Which of 11 crystals of space group I-4 that contain nitrogen has a minimum direct gap of 0.4 eV, within 0.1 eV? The minimum direct gap is calculated for one candidate at a time with LDA in VASP 6.6.1.

For each candidate, the mean nearest-neighbour distance from earlier calculations is as follows.

\begin{tabular}{lr}
\hline
candidate & mean nearest-neighbour distance (Å) \\
\hline
Mg2SiSnN4 & 1.8725 \\
GeSn5N8 & 1.9647 \\
Al2GaInN4 & 1.9210 \\
Si5GeN8 & 1.7415 \\
SiGe5N8 & 1.7962 \\
HfGe5N8 & 1.8452 \\
Ge5SnN8 & 1.8434 \\
Hf5SiN8 & 1.9188 \\
Hf5GeN8 & 1.9657 \\
Ga4Sb2PN & 2.1844 \\
Zr5SiN8 & 1.9319 \\
\hline
\end{tabular}

Among crystals of space group I-4 that contain nitrogen, a larger mean nearest-neighbour distance has mostly gone with a smaller minimum direct gap in earlier results. The choice of candidates follows this rule.

The first calculation, of Zr5SiN8, yields 1.6 eV.

To lower the result, Hf5GeN8, with a larger mean nearest-neighbour distance of 1.9657 Å, is calculated next: 1.6 eV.

The value is too high. Ga4Sb2PN is calculated next, because its mean nearest-neighbour distance of 2.1844 Å is larger. The result is 0.4 eV.

This crystal meets the criterion, and the search concludes after three runs.